**Tuning the biaxial strain in the (0001) plane to reach a chosen in-plane stress in SiC (P6_3mc)**

Here is the question. At which biaxial strain in the (0001) plane does the in-plane stress of SiC (P6_3mc) reach -10.16 GPa, within 0.90 GPa? We answer it with PBE calculations in GPAW. Nothing between the listed points is computed. The available settings are -1.6, -0.8, +0.8 and +1.6 %.

First try: +0.8 %. That gives 4.47 GPa.

Right now we are too high. From physics, more stretching needs more tensile stress. So the next run should use -0.8 %. That run gives -4.79 GPa.

Draw a straight line through the last two runs. It hits the target at about -1.73 %. The nearest setting we can use is -1.6 %, and it gives -9.90 GPa.

This meets the target -10.16 GPa within the tolerance. No more runs are needed.